The aim is to find, among 8 point defects in crystals that contain iron, one with a defect formation energy of 3.105 eV, to within 0.080 eV. The defect formation energy is calculated with r2SCAN in VASP 6.6.1, one candidate at a time.

Below is the maximum shift of a host atom of each candidate, taken from earlier calculations.

```json
[
  {"candidate": "FeNi2Pd", "crystal structure": "P4/mmm", "defect": "Ni-on-Pd antisite, cell of 32 atoms", "max. shift of a host atom (Å)": 0.05},
  {"candidate": "BaAl9Fe2", "crystal structure": "P6/mmm", "defect": "Al vacancy (10-fold site), cell of 23 atoms", "max. shift of a host atom (Å)": 0.08},
  {"candidate": "Sr2FeH6", "crystal structure": "Fm-3m", "defect": "H vacancy, cell of 35 atoms", "max. shift of a host atom (Å)": 0.06},
  {"candidate": "NbFeO4", "crystal structure": "P2/c", "defect": "Fe vacancy, cell of 23 atoms", "max. shift of a host atom (Å)": 0.25},
  {"candidate": "FeNiSb", "crystal structure": "R3m", "defect": "Sb vacancy, cell of 23 atoms", "max. shift of a host atom (Å)": 0.11},
  {"candidate": "ZrFe2", "crystal structure": "cubic Laves", "defect": "Zr-on-Fe antisite, cell of 24 atoms", "max. shift of a host atom (Å)": 0.09},
  {"candidate": "FeP2", "crystal structure": "Pnnm", "defect": "P-on-Fe antisite, cell of 24 atoms", "max. shift of a host atom (Å)": 0.13},
  {"candidate": "FeS2", "crystal structure": "Pnnm", "defect": "Fe interstitial, cell of 25 atoms", "max. shift of a host atom (Å)": 0.26}
]
```

Earlier results suggest that, within point defects in crystals that contain iron, the defect formation energy is mostly higher where the maximum shift of a host atom is larger. This informs the next choice.

The search starts with the Ni-on-Pd antisite in FeNi2Pd, which gives 0.061 eV. Below target. Next is the P-on-Fe antisite in FeP2, whose maximum shift of a host atom is larger, at 0.13 Å. It returns 2.491 eV. As the value is below the target, the Fe vacancy in NbFeO4 is chosen next for its larger maximum shift of a host atom of 0.25 Å. It yields 7.160 eV. Search closed without a match. On the results so far and the rule guiding the search, the wanted crystal should have a maximum shift of a host atom between 0.13 Å and 0.25 Å, but none of the untried candidates falls within that range. The nearest result was that of the P-on-Fe antisite in FeP2, at 2.491 eV.